The question addressed here is which of 16 crystals that contain molybdenum reaches a maximum zone-centre phonon frequency without LO shift of 961.52 cm⁻¹, allowing a deviation of 30.00 cm⁻¹. Candidates were calculated singly with PET-OMat-S+D3(BJ) in UPET.

For each candidate, the mean nearest-neighbour distance has already been calculated. These values are collected below.

```
candidate   structure  mean nearest-neighbour distance (Å)
Na2MoSnO6         R-3                                2.015
Mo4Te3Se5        P3m1                                2.578
MoSeS          P6_3mc                                2.442
WMo3S8           Imm2                                2.399
Mo3TeSeS4          Cm                                2.443
W2Mo2Te3S5         Cm                                2.478
WMoTe2S2         P3m1                                2.520
V2WMoO10          P-4                                1.747
MoTeSe         P6_3mc                                2.595
VReMo2S8         Imm2                                2.371
Mo3TeSe4S          Cm                                2.503
WMoTe4          P-6m2                                2.719
WMoTe2Se2      Pmn2_1                                2.611
WMoTe2Se2          Pm                                2.593
Mo2TeS3          P3m1                                2.457
CrMoSO5            Pm                                1.721
```

Within crystals that contain molybdenum, the mean nearest-neighbour distance and the maximum zone-centre phonon frequency without LO shift have mostly moved in opposite directions in earlier results, those with a larger mean nearest-neighbour distance having a lower maximum zone-centre phonon frequency without LO shift. The next candidate is chosen accordingly.

A first calculation on WMoTe2Se2 (Pmn2_1) yields 288.23 cm⁻¹.

The next candidate is CrMoSO5, selected for its smaller mean nearest-neighbour distance of 1.721 Å, since the previous value was too low. Its result is 979.45 cm⁻¹.

Since the value is within the tolerance, this crystal is identified as the one sought, and no further candidates need to be examined.